I tried to identify which of 11 crystals of space group R3m has a Young's modulus matching 57 GPa within 9 GPa. For this I ran PET-MAD-S 1.6 calculations in UPET, one candidate at a time.

I started from earlier calculations of the volume per atom, which I collected for all candidates in this table:

<table>
<tr><th>candidate</th><th>volume per atom (Å³)</th></tr>
<tr><td>In5Sb3As2</td><td>32.3</td></tr>
<tr><td>Si7SnC8</td><td>11.1</td></tr>
<tr><td>K3Li3AsP</td><td>27.4</td></tr>
<tr><td>Ga3In2As4N</td><td>22.3</td></tr>
<tr><td>BaHfBiP</td><td>28.7</td></tr>
<tr><td>Al4SbAsP2</td><td>23.2</td></tr>
<tr><td>MgGeSeS</td><td>20.6</td></tr>
<tr><td>Al5As3P2</td><td>21.9</td></tr>
<tr><td>YSc2In2N5</td><td>12.4</td></tr>
<tr><td>ZrGeSn3C3</td><td>18.9</td></tr>
<tr><td>Al3B2As3P2</td><td>18.2</td></tr>
</table>

I chose the next candidate based on earlier results for crystals of space group R3m, where a larger volume per atom usually comes with a lower Young's modulus.

I began the search with BaHfBiP and obtained 90 GPa. Since the result was above the target, I moved to a larger volume per atom and tried In5Sb3As2 (32.3 Å³), which gave 56 GPa. This crystal matches the target of 57 GPa within the tolerance, which ended my search.